Searching crystals of space group F222 that contain silicon for a chosen formation energy

Among 11 crystals of space group F222 that contain silicon, we look for one with a formation energy of -0.695 eV/atom, within 0.100 eV/atom. The formation energy is calculated with PBEsol using CP2K, for one candidate after another. The table below lists the mean nearest-neighbour distance of each candidate, taken from earlier calculations.

```
candidate   mean nearest-neighbour distance (Å)
TiSiO4                                     1.69
ZrTiSi2Ge2                                 2.65
TiNbSi2Ge2                                 2.59
TiTaSi4                                    2.54
TiNbSi4                                    2.54
TiVSi2Ge2                                  2.55
HfSiO4                                     1.72
ZrSiO4                                     1.74
SnSiO4                                     1.74
TiWSi2Ge2                                  2.55
SiCO4                                      1.46
```

For crystals of space group F222 that contain silicon, a larger mean nearest-neighbour distance has mostly gone together with a higher formation energy in earlier results. We use this to decide which candidate to try.

For the first candidate, TiWSi2Ge2, the formation energy is -0.288 eV/atom.

This is above the target. A smaller mean nearest-neighbour distance should help. TiNbSi4 has a mean nearest-neighbour distance of 2.54 Å, and its result is -0.666 eV/atom.

This matches the target within the tolerance, so this crystal is the one we were looking for.